# Finding the strain along [001] under uniaxial stress that gives Al3As2P (I-4m2) a chosen volume per atom

At which strain along [001] under uniaxial stress does the volume per atom of Al3As2P (I-4m2) reach 22.31 Å³, within 0.01 Å³? Calculations with SCAN in GPAW answer this. Results can be obtained at 0, +1.2, +2.4 and +3.6 % only.

A first calculation at 0 % yields 22.02 Å³. So far the value is too low. It is known that stretching a crystal usually gives it more volume. This points to +2.4 % as the next setting. The result is 22.21 Å³.

A straight line through the last two runs reaches the target near +3.7 %. The nearest available setting is +3.6 %, which gives 22.31 Å³. This matches the target of 22.31 Å³ within the tolerance. The search stops here.